The task is to find the biaxial strain in the (0001) plane at which the Fermi velocity of FeSe (NiAs type) reaches 2.57 ×10⁵ m/s, within 0.02 ×10⁵ m/s. This is determined by calculations with LDA in GPAW. Structures were taken from a prior relaxation with PBE. Only the settings -1.5, -0.75, 0, +0.75 and +1.5 % can be run.

A first calculation at +0.75 % yields 2.84 ×10⁵ m/s. This is above the target. Since one run does not show which direction to take, a second run is made at -0.75 %. It gives 2.68 ×10⁵ m/s.

A linear estimate from the last two points puts the target near -1.78 %. The run at -1.5 %, the closest available setting, gives 2.57 ×10⁵ m/s. The target is reached at -1.5 % (2.57 ×10⁵ m/s), after three runs.